Target: a lattice parameter c of 11.032 Å for AlAgSe2 (I-42d), within 0.030 Å. Setting varied: share of Se replaced by S. Method: PET-OMAD-S in UPET. The data set covers 0, 25, 50, 75 and 100 % and no other settings.

First run: at 75 %, 10.597 Å. This is below the target, and the direction is not yet known. The next run is at 25 % and gives 10.843 Å. The last step helped, but not enough. Next is 0 %. It gives 11.044 Å. This is within the tolerance. The search ends here.